Screening crystals that contain rhodium by mean nearest-neighbour distance

This section searches 11 crystals that contain rhodium for a mean nearest-neighbour distance of 2.11 Å within 0.01 Å. Each candidate is calculated in turn with SevenNet-0 in SevenNet. We start from the known mean atomic mass of the candidates, listed below.

| candidate | structure | mean atomic mass (u) |
|---|---|---|
| Ni2Rh3Ru | C2/m | 88 |
| Rh3W | P6_3/mmc | 123 |
| RhW | WC type | 143 |
| InCuAgRh | Pmmm | 97 |
| Ni2RhMo | P3m1 | 79 |
| Al3CoPtRh | P4mm | 73 |
| RhPb | P6/mmm | 155 |
| NiRh | WC type | 81 |
| YRh | CsCl type | 96 |
| CaRh2O4 | spinel | 44 |
| Ta2CuRh | I4/mmm | 132 |

The choice follows a trend from earlier results for crystals that contain rhodium: where the mean atomic mass is higher, the mean nearest-neighbour distance is mostly larger as well.

1. Our first calculation, for Al3CoPtRh, gives a mean nearest-neighbour distance of 2.56 Å.
2. The result is too high. A lower mean atomic mass points to CaRh2O4, with 44 u, and the calculation gives 2.11 Å.

The result matches the target within the tolerance, which identifies this crystal as the one sought.